Among 11 crystals that contain antimony, one is sought whose maximum zone-centre phonon frequency without LO shift equals 436 cm⁻¹ to within 20 cm⁻¹. Candidates are calculated one by one with PBEsol in the unnamed code. Earlier calculations give the volume per atom for every candidate. The values are as follows.

```
candidate   structure  volume per atom (Å³)
InBSbN            R3m                17.078
Mg2SbN3        Cmc2_1                13.535
Ca3Ag3Sb2P        P-6                22.157
Ga2InSb2P        P3m1                27.606
Ga4In3Sb7         R3m                31.179
AlGa5SbP5        P3m1                21.434
Al2GaInSb4      P-4m2                30.280
BaSrMg4Sb4       P2/m                30.614
Al5InSb6         C222                29.990
Ga6SbAs3P2       P3m1                22.715
In5SbAs2P2       Imm2                28.223
```

Previous results for crystals that contain antimony relate the two properties. Those with a larger volume per atom mostly have a lower maximum zone-centre phonon frequency without LO shift, and this directs the choice.

Ca3Ag3Sb2P is calculated first and gives a maximum zone-centre phonon frequency without LO shift of 240 cm⁻¹. Since the value is too low, the search moves to a smaller volume per atom. InBSbN, with 17.078 Å³, gives 891 cm⁻¹. By a linear estimate from the last two results, the target corresponds to a volume per atom near 20.628 Å³. AlGa5SbP5, with 21.434 Å³, is the closest remaining candidate and gives 431 cm⁻¹. The target was 436 cm⁻¹. This crystal meets it within the tolerance, so the search stops here.